Selecting from crystals of space group Im-3m by Young's modulus

Among 12 crystals of space group Im-3m, a crystal with a Young's modulus of 78 GPa, within 10 GPa, is sought. The candidates are calculated individually with PET-OMAD-S in UPET.

Previous calculations give the following mean nearest-neighbour distances for the candidates.

```
candidate	mean nearest-neighbour distance (Å)
Ta7W	2.8246
ScTi3Ru4	2.6585
Al4Ni3Rh	2.5106
Al4Co3Ru	2.4826
Al3GaIr4	2.5948
TaW7	2.7440
Y3Al4Ni	2.9764
Sr3Ca4La	3.8250
Re3MoO12	1.8690
Sc4Ag3Rh	2.8797
InSb7	3.2288
K3W4O12	2.0719
```

In earlier results for crystals of space group Im-3m, the mean nearest-neighbour distance and the Young's modulus mostly move in opposite directions, so that a larger mean nearest-neighbour distance tends to accompany a lower Young's modulus. This informs the choice of candidate.

For the first candidate, InSb7, the Young's modulus comes out as 41 GPa.

The value lies below the target. Moving to a smaller mean nearest-neighbour distance, the next choice is Y3Al4Ni (mean nearest-neighbour distance: 2.9764 Å), with the result 79 GPa.

This is the crystal that was sought, and the search ends here.